## On the biaxial strain in the (0001) plane required for a target volume per atom in Al7Co2Ni2Cu4 (P3m1)

Calculations with MACE-MPA-0 in MACE serve to establish the biaxial strain in the (0001) plane at which Al7Co2Ni2Cu4 (P3m1) attains a volume per atom of 13.85 Å³, within 0.03 Å³. The available runs are restricted to the settings -3.6, -2.4, -1.2 and 0 %.

The search starts at -3.6 %, where the result is 13.43 Å³. As the current value is too low and stretching a crystal usually gives it more volume, the search moves to -2.4 %. The result there is 13.64 Å³.

A straight line through the last two runs reaches the target at about -1.2 %. The nearest available setting is -1.2 %, which gives 13.86 Å³. This meets the target within the tolerance, and the search is concluded.